Among 14 crystals of space group Fm-3m, the search looks for a linear thermal expansion coefficient at 300 K of 30.8 ×10⁻⁶/K, within 0.5 ×10⁻⁶/K. Each candidate receives its own calculation with PBEsol in VASP 6.6.1. The table below lists the formation energy for each candidate, taken from earlier calculations.

| candidate | formation energy (eV/atom) |
|---|---|
| TaW3 | -0.09 |
| TiTaRh6 | -0.63 |
| Cs2NaScF6 | -3.34 |
| CrMo3 | 0.06 |
| V3W | -0.04 |
| V3Mo | -0.07 |
| ZnPt6Sn | -0.37 |
| Sc6InSnB2 | -0.53 |
| Ba2ZnMoO6 | -2.48 |
| NbW3 | -0.07 |
| LaMg3 | -0.13 |
| V3Cr | -0.04 |
| TaNb3 | 0.00 |
| TaNbIr6 | -0.66 |

The search relies on a trend from earlier results for crystals of space group Fm-3m: where the formation energy is higher, the linear thermal expansion coefficient at 300 K is mostly smaller. Starting with V3Mo, the search obtains 7.2 ×10⁻⁶/K. Too low. A candidate with a lower formation energy follows, namely Cs2NaScF6 at -3.34 eV/atom, and yields 30.5 ×10⁻⁶/K. This crystal is the one the search looks for, so the search stops here.